For Sc (hcp), we look for the pressure that gives a volume per atom of 23.0 Å³, to within 0.1 Å³. Each run is a PBE calculation in CP2K. The choice is restricted to 0, 1.5, 3 and 4.5 GPa, since these are the only settings at which a run can be made.

We begin at 0 GPa and obtain 24.7 Å³. So far the value is too high. Physics gives a clear hint here: pressure lowers the volume per atom. Following that hint, we move to 3 GPa and obtain 23.5 Å³.

A straight line through the last two runs reaches the target at about 4.3 GPa. The nearest setting available is 4.5 GPa, which gives 23.0 Å³. This is within the tolerance, and the search ends here after three runs.